## ZrSiC2 (R3m): finding the right pressure for a target density

Take ZrSiC2 (R3m). Which pressure gives it a density of 4.79 g/cm³, to within 0.02 g/cm³? We'll find out by running PBEsol in GPAW. Runs are possible at 0, 5, 10 and 20 GPa. That's the full list.

Start with 0 GPa. It comes out at 4.53 g/cm³. The last value was too low. We know pressure raises the density. That tells us the side to search. 10 GPa is next, and it gives 4.78 g/cm³. This one is within the tolerance. So we are finished. It took two runs.